This search covers 12 crystals that contain sodium. We seek a band gap of 2.06 eV within 0.20 eV. Each candidate is calculated in turn with PBE in FLEUR. Before these calculations, all structures had been relaxed with PBEsol.

The table lists the mean atomic mass of each candidate, which is already known.

```
candidate,structure,mean atomic mass (u)
Na2Au,I4/mcm,80.98
K2NaAlF6,Fm-3m,24.22
Na5InS4,P2_1/m,35.80
BaNa2BrN,P4/mmm,55.44
Na2Zn2SiSe,P4mm,47.30
NaNbS2,P6_3/mmc,45.00
Na3P,P6_3/mmc,24.99
NaRuO2,R-3m,39.01
NaLiZnS2,I-4m2,31.89
NaSi2N3,Cmc2_1,20.20
Na2YSe2F,Cmmm,51.97
NaW2O4,spinel,64.95
```

In earlier results for crystals that contain sodium, a smaller band gap mostly comes with a higher mean atomic mass. Candidates are chosen with this in mind.

The first candidate is NaW2O4. Its band gap comes out at 0.00 eV. Since the value is too low, we try Na2Zn2SiSe. Its mean atomic mass of 47.30 u is lower. The result is 0.29 eV. Since this is too low, a crystal with a lower mean atomic mass is taken next: NaLiZnS2, with a mean atomic mass of 31.89 u, which gives 2.11 eV. The result is close enough to 2.06 eV, so this is the crystal looked for.